## Searching crystals that contain selenium for a target minimum direct gap

This search goes through 13 crystals that contain selenium looking for a minimum direct gap of 2.325 eV, within 0.100 eV. We run HSE03 in VASP 6.6.1 on one candidate at a time. For the geometry, we relied on structures relaxed earlier with PBEsol.

Each candidate's mean atomic mass is known in advance, and the list is below.

```
candidate      structure  mean atomic mass (u)
CdSnPbSe3           P3m1                112.54
Ca2Zn2SeS3          P3m1                 48.26
Cd2SeS              P3m1                 83.96
ZnSe         zinc blende                 72.18
TaAu3Te2Se2         Cmm2                148.13
Pb6Te2Se3S          P3m1                147.28
La2SeO2            P-3m1                 77.76
Mg2SeS              R-3m                 39.91
Cd2HgTe2Se         I-4m2                126.60
Mg4Te3Se           P-4m2                 69.87
LaCuSeO           P4/nmm                 74.36
Zn8Se3S5            P3m1                 57.52
Zn5TeSe2S2          Imm2                 67.66
```

Previous calculations on crystals that contain selenium show a pattern: where the mean atomic mass is higher, the minimum direct gap is mostly smaller. This steers our choice.

We began with TaAu3Te2Se2, whose minimum direct gap comes out at 1.835 eV. The value is too low, so we went for Cd2HgTe2Se, which has a lower mean atomic mass of 126.60 u. It gives 0.633 eV. The rule of thumb did not hold for Cd2HgTe2Se, whose result is further from the target. Other factors besides the mean atomic mass play a part, so we keep going. Since we fell short, the next candidate is Zn5TeSe2S2, whose mean atomic mass is lower at 67.66 u. It comes out at 1.984 eV. Drawing a straight line through the two latest results, the target should sit at a mean atomic mass of roughly 52.78 u. Among those left, Ca2Zn2SeS3 is nearest at 48.26 u. Its result is 2.356 eV. That matches the target of 2.325 eV, so this crystal is our answer and the search is done.